We look for a crystal among 12 crystals of space group R32 whose density is 14.0 g/cm³, to within 0.4 g/cm³. Each candidate is calculated in turn with r2SCAN, using VASP.

Each candidate's mean atomic mass, which is known beforehand, is given below.

| candidate | mean atomic mass (u) |
|---|---|
| KBe2BO3F2 | 17.1 |
| Cr3Mo3Ge2 | 73.6 |
| KNb2CuO6 | 38.4 |
| Ta2MoN3 | 83.3 |
| MgAl2SnO6 | 29.3 |
| IrRu5 | 116.3 |
| RbZn2BO3F2 | 34.8 |
| Cu5Sn | 72.7 |
| SrHfFe2O6 | 47.4 |
| CaZrIn2O6 | 45.7 |
| SrHfAl2O6 | 41.6 |
| Ag3BO3 | 54.6 |

Among crystals of space group R32, a higher mean atomic mass has mostly gone together with a higher density in earlier results. The search uses this as a guide. A first calculation, for SrHfFe2O6, yields 6.8 g/cm³. Since the value is too low, the next candidate is IrRu5, with a higher mean atomic mass of 116.3 u. Its result is 14.1 g/cm³. This is the crystal that was looked for, so the search ends here.